Looking among crystals of space group C2 for one with the wanted mean nearest-neighbour distance

We want to find, among 10 crystals of space group C2, one with a mean nearest-neighbour distance of 1.9891 Å, give or take 0.0100 Å. I calculate the mean nearest-neighbour distance with PET-MAD-S 1.6+D3(BJ) in UPET 0.3.1 for one candidate after the other.

For every candidate the mean atomic mass is already available, as shown in the following table.

| candidate | mean atomic mass (u) |
|---|---|
| Ga3In2P5 | 59.37 |
| W2MoSi3Ge3 | 85.09 |
| LuYCl6 | 59.57 |
| Al5In3As2P6 | 50.94 |
| Ga3In2As5 | 81.34 |
| TaNb3P4 | 72.95 |
| AlIn3Sb2P2 | 84.61 |
| In2Cu2SeS3 | 66.49 |
| Ga2Cu2SeS3 | 55.21 |
| Ga3In2N5 | 50.88 |

In earlier results for crystals of space group C2, the ones with a higher mean atomic mass were mostly also the ones with a larger mean nearest-neighbour distance, and that guided the order of the search.

The first candidate was AlIn3Sb2P2, with a mean nearest-neighbour distance of 2.5513 Å.

The result lies above the target. The next candidate was Al5In3As2P6, with a lower mean atomic mass of 50.94 u, and it gave 2.4127 Å.

That is too high, so the next candidate has a lower mean atomic mass: Ga3In2N5, with 50.88 u. It gave 1.9857 Å.

Since that is close enough to 1.9891 Å, this crystal is the one the search was meant to find, and the search ends after three runs.